We look for the strain along [010] under uniaxial stress that brings the minimum direct gap of Si11Ge (Pmm2) to 0.968 eV, with a tolerance of 0.020 eV, using G0W0@PBE calculations in VASP 6.6.1. Structural relaxation was done beforehand, with PBEsol. The set of available settings is limited to 0, +1, +2 and +3 %.

Starting at 0 %, we obtain 1.123 eV.

At the extreme setting the value is too high. With no setting further out to try, the search has to continue on the opposite side, and +2 % is the next candidate. Its result is 0.855 eV.

From a straight line through the two most recent points, the target lies near +1.2 %. At +1 %, the nearest available setting, the result is 0.979 eV.

That is within the tolerance, so the search finishes after three runs.